The strain along [001] under uniaxial stress at which TiW (Cmmm) has a density of states near the Fermi level of 1.454 states/eV per atom (tolerance 0.005 states/eV per atom) is determined from a series of PBE calculations with VASP 6.6.1. Calculations are available only at 0, +1.2, +2.4 and +3.6 %.

An initial calculation at +1.2 % gives 1.427 states/eV per atom. The result lies below the target. To find out which way the value moves, a run at +3.6 % is made, giving 1.492 states/eV per atom.

A straight line through the last two runs reaches the target at about +2.2 %. The nearest available setting is +2.4 %, which gives 1.456 states/eV per atom. The deviation from the target 1.454 states/eV per atom is within the tolerance, so the search stops here.

The following table lists all runs, ordered by time of execution.

```
strain (%)  DOS within 0.2 eV of the Fermi level (states/eV per atom)
1.2                                                             1.427
3.6                                                             1.492
2.4                                                             1.456
```